Which of 11 crystals of space group P2_1/c reaches a band gap of 3.145 eV, within 0.080 eV? We answer this with HSE06@PBE in GPAW, calculating one candidate at a time. The crystal structures come from an earlier relaxation with rev-vdW-DF2.

Below, we list the mean atomic mass that is already known for each candidate.

| candidate | mean atomic mass (u) |
|---|---|
| PdPtS4 | 71.6 |
| Sb2O3 | 58.3 |
| GePbS3 | 75.2 |
| SiSn2S4 | 56.2 |
| Ge5O6 | 41.7 |
| Ge3Cl8 | 45.6 |
| LiH2NO3 | 10.1 |
| PdPtSe4 | 102.9 |
| Ge2SeS | 64.1 |
| MoO3 | 36.0 |
| Sn5O6 | 62.7 |

This trend holds for crystals of space group P2_1/c in earlier results: as the mean atomic mass gets higher, the band gap mostly gets smaller. It guides which candidate comes next. We start with Ge2SeS, whose band gap comes out as 1.399 eV. Too low, so we choose MoO3, whose mean atomic mass is lower at 36.0 u. Its result is 3.192 eV. This is the crystal the search looks for, so the search stops.